# Search among crystals of space group I4mm for a target density of states near the Fermi level

Which of 10 crystals of space group I4mm has a density of states near the Fermi level of 0.474 states/eV per atom, within 0.010 states/eV per atom? The density of states near the Fermi level is calculated with RPBE in Quantum ESPRESSO 7.5, one candidate at a time. All crystal structures are those relaxed with PBEsol before the present runs. Candidates listed with their known mean atomic mass:

```
candidate  mean atomic mass (u)
AlFeMo                    59.59
Hf2Ti2VN5                 57.37
Ti2Ta2VN5                 57.86
Ti2VMo2N5                 40.86
NbW2Si5Ge                 74.85
TiW2Si5Ge                 69.84
TiNbSn2O6                 47.42
Ti2Nb2VN5                 40.25
W2MoSi5Ge                 75.19
Ti2VW2N5                  58.44
```

Earlier results for crystals of space group I4mm show that those with a higher mean atomic mass mostly have a lower density of states near the Fermi level. This trend guides the choice of candidates, and it applies only to crystals of space group I4mm.

Starting with TiW2Si5Ge, the calculated density of states near the Fermi level is 0.234 states/eV per atom. Below target, so a lower mean atomic mass is needed. Hf2Ti2VN5, at 57.37 u, gives 0.494 states/eV per atom. A linear estimate through the last two points gives a mean atomic mass of about 58.33 u, so Ti2VW2N5, at 58.44 u, is next. It yields 0.480 states/eV per atom. With this result the crystal meets the target of 0.474 states/eV per atom, after three runs in all.